Using UPET with PET-OMat-S, we vary the biaxial strain in the (010) plane for W3MoSi7Ge (Amm2) until its density comes to 8.787 g/cm³, within 0.040 g/cm³. Calculations can be done at -3, -1.5, 0, +1.5 and +3 % only, which sets the resolution of the answer.

Starting from 0 %, the calculation returns 9.150 g/cm³. Setting +1.5 % is tried next and gives 8.974 g/cm³. The choice follows from the last result being too high, since stretching a crystal usually lowers its density. Drawing a straight line through the last two points gives about +3.1 %. The nearest setting we can use, +3 %, yields 8.803 g/cm³. With this, the target is met and the search is complete.